# Finding the biaxial strain in the (0001) plane that gives Ga2TeSe (P3m1) a target band gap

At what biaxial strain in the (0001) plane does the band gap of Ga2TeSe (P3m1) reach 0.79 eV, to within 0.03 eV? This is answered with a series of r2SCAN+D3(BJ) calculations in VASP. No intermediate settings are available, as runs are limited to -1.6, -0.8, 0, +0.8 and +1.6 %.

A first calculation at −0.8 % returns 0.93 eV. Since the value is too high and one run gives no sense of direction, −1.6 % is tried next. The result is 1.10 eV. A linear estimate from the last two results puts the target at roughly −0.14 %, so the next run is at 0 %. It gives 0.77 eV. That is within the tolerance of the target value, and no further runs are needed.

The following table records each of the runs in turn, from first to last.

| strain (%) | band gap (eV) |
|---|---|
| −0.8 | 0.93 |
| −1.6 | 1.10 |
| 0 | 0.77 |